### Searching crystals of space group P4/mmm for a target elastic constant C33

Which of 13 crystals of space group P4/mmm has an elastic constant C33 of 323 GPa, within 10 GPa? The elastic constant C33 is calculated for one candidate at a time, with PET-OMat-S in UPET 0.3.1.

Table of volumes per atom, one per candidate, from earlier calculations:

| candidate | volume per atom (Å³) |
|---|---|
| MgHgTeSe | 25.744 |
| TaNbN2 | 10.925 |
| Sr2ZrHfO6 | 14.355 |
| NiPd2Sn | 15.365 |
| SnPbSe2 | 28.982 |
| Al3Cu2Ru | 13.412 |
| CsLiCoF4 | 17.153 |
| HgPbBi2 | 30.268 |
| MnCr2Fe | 11.277 |
| Mn3Fe2Ni5 | 11.976 |
| Al6CoNi4Pt | 12.404 |
| VW2MoSi8 | 13.453 |
| Mn2Al3Co | 12.682 |

For crystals of space group P4/mmm, earlier results link volume per atom and elastic constant C33. A larger volume per atom mostly means a lower elastic constant C33. The next candidate is chosen on that basis.

The search starts with CsLiCoF4, which gives 42 GPa.

The value is too low, so the search moves to a smaller volume per atom. TaNbN2 has 10.925 Å³, and its result is 571 GPa.

By a straight line through the last two points, the target lies at a volume per atom of about 13.845 Å³. The next pick is VW2MoSi8 (13.453 Å³), which gives 433 GPa.

Linear estimate: volume per atom about 15.468 Å³. Closest left: NiPd2Sn, at 15.365 Å³. Value: 210 GPa.

The two latest results on a straight line point to a volume per atom near 14.396 Å³. Of the remaining crystals, Sr2ZrHfO6 is closest, with 14.355 Å³. It gives 323 GPa.

This crystal fits. The search is complete after five runs.